Problem: at which biaxial strain in the (010) plane does the volume per atom of Li4BrCl3 (C2/m) reach 16.54 Å³, within 0.06 Å³? We answer this with PBEsol calculations in VASP. Calculations are available only at the following settings: -2.4, -1.2, 0, +1.2 and +2.4 %.

A first calculation at 0 % returns 17.12 Å³. So far the result is too high. We know that stretching a crystal usually gives it more volume. Following that, the next run uses −2.4 % and yields 16.56 Å³. This is within the tolerance, so the search ends.